## Finding the share of Ge replaced by Pb that gives FeGe (P6/mmm) a chosen lattice parameter a

Our task is to find the share of Ge replaced by Pb at which FeGe (P6/mmm) has a lattice parameter a of 5.420 Å, within 0.020 Å. Calculations with PET-OMat-S, run in UPET, will answer it. The choice is restricted to 0, 33.3, 66.7 and 100 %, since these are the only settings at which a run can be made.

We begin at 100 % and obtain 5.481 Å. Starting at an end of the range gave a value that was too high. That leaves a single direction to search in, and the next choice is 33.3 %. It yields 5.274 Å.

The last two points, joined by a straight line, reach the target at about 80 %. At 66.7 %, the nearest setting, the result is 5.432 Å. That is close enough to the target of 5.420 Å, so we stop.